# Control of the volume per atom of ZrMoN2 (P-6m2) by the biaxial strain in the (0001) plane

Which biaxial strain in the (0001) plane gives ZrMoN2 (P-6m2) a volume per atom of 10.614 Å³, within 0.020 Å³? Runs with PBEsol in GPAW settle the question. Calculations are available only at the following settings: -1.5, -0.75, 0, +0.75 and +1.5 %.

The first run, at 0 %, gives 10.848 Å³. The value so far is too high. Since stretching a crystal usually gives it more volume, the next run uses −1.5 %, which gives 10.617 Å³. With this value inside the tolerance, the search is complete after two runs.